The task was to set the share of Pd replaced by Pt so that Pd (fcc) had a lattice parameter a of 3.960 Å, within 0.003 Å. Calculations with PBE in SIESTA 5.4.2 answered it. We could run the calculations at 0, 25, 50, 75 and 100 % and at no other settings.

The first run was at 50 %. It gave 3.944 Å. That was too low. One run did not show which way to go, so we tried 100 %. It gave 3.969 Å. The linear estimate from the last two runs was about 82 %. The nearest setting we could use was 75 %. There the value was 3.955 Å. We stopped here. The neighbours 75 % and 100 % gave results on either side of the target of 3.960 Å, but both fell outside the tolerance. The closer was 75 %, at 3.955 Å. Interpolating linearly between them gave roughly 84 %.